## Share of Hg replaced by Zn as a control on the lattice parameter c of Mg2Hg2Te3Se (Pmm2)

Using MACE-MPA-0 in MACE 0.3.16, we look for the share of Hg replaced by Zn that brings the lattice parameter c of Mg2Hg2Te3Se (Pmm2) to 6.324 Å, allowing a tolerance of 0.008 Å. It should be kept in mind that the calculations were restricted to 0, 25, 50, 75 and 100 %.

A first calculation at 100 % gives a value of 6.272 Å. With the extreme setting already giving too low a value, the search can only proceed in one direction. The next run therefore uses 50 %, and the value it gives is 6.319 Å. This meets the target of 6.324 Å within the tolerance, which concludes the search after two runs.